Which pressure brings the density of CaFe2S4 (I4_1/amd) to 3.83 g/cm³, within 0.03 g/cm³? Calculations with PBE in the unnamed plane-wave code can answer this. The available settings are limited to 0, 3, 6 and 9 GPa, so the answer has to be taken from among these.

At 9 GPa, the calculation gives 4.25 g/cm³. At this point the result is too high. It is known that pressure raises the density, so the search moves to 6 GPa. This gives 4.06 g/cm³. Drawing a straight line through the two most recent points puts the target near 2.4 GPa, so the next run is at 3 GPa, the closest setting available, and it yields 3.83 g/cm³. This agrees with 3.83 g/cm³ within the tolerance, so no further runs are needed.